### Finding the biaxial strain in its plane at which FeI2 (single layer) reaches a target mean nearest-neighbour distance

Here the task is to tune the biaxial strain in its plane until the mean nearest-neighbour distance of FeI2 (single layer) is 2.8315 Å, within 0.0010 Å. The runs are done with PBE in Quantum ESPRESSO 7.5. The available runs cover 0, +0.5, +1 and +2 %, and no other settings.

At +1 %, the first calculation gives 2.8371 Å. The current value is too high. We know that stretching a crystal usually moves its atoms apart. That points to 0 % as the next setting, and it gives 2.8260 Å. Drawing a straight line through the last two results, we expect the target at about +0.50 %. We run at the closest available setting, +0.5 %, and get 2.8318 Å. We are within the tolerance now, so the search stops here after three runs.